# Finding a crystal with a given longitudinal speed of sound among crystals of two elements

Calculations with PET-OMat-S in UPET were run on 16 crystals of two elements, one at a time, to find one whose longitudinal speed of sound reached 7.5 km/s within 0.2 km/s. Known from previous calculations, the mean nearest-neighbour distance of the candidates was as follows.

| candidate | mean nearest-neighbour distance (Å) |
|---|---|
| NiMo3 (Cu3Au type) | 2.734 |
| FeCo4 (C2/m) | 2.466 |
| Cd3Sb2 (Pn-3m) | 2.970 |
| Ti3Mo5 (Im-3m) | 2.735 |
| MgCu2 (P6/mmm) | 2.561 |
| Nb3Ir (Pm-3n) | 2.664 |
| GaAs (Pa-3) | 2.454 |
| Ti3Zn (Pmm2) | 2.793 |
| Sn5C3 (Cm) | 2.298 |
| Co3Re (Imm2) | 2.495 |
| GaN (wurtzite) | 1.967 |
| NiAg3 (P-6m2) | 2.735 |
| Al2S3 (R-3c) | 2.396 |
| Si5C (P3m1) | 2.133 |
| Zr10Pb7 (P-31m) | 2.960 |
| GeC3 (P-4m2) | 1.731 |

Guide for the choice: in earlier results for crystals of two elements, those with a larger mean nearest-neighbour distance mostly had a lower longitudinal speed of sound. The first crystal calculated was GaAs, with a result of 4.4 km/s. Result too low. Moved to a smaller mean nearest-neighbour distance with GaN (1.967 Å): 7.4 km/s. Its result lay within the tolerance, so this was the crystal looked for. The search ended after two runs.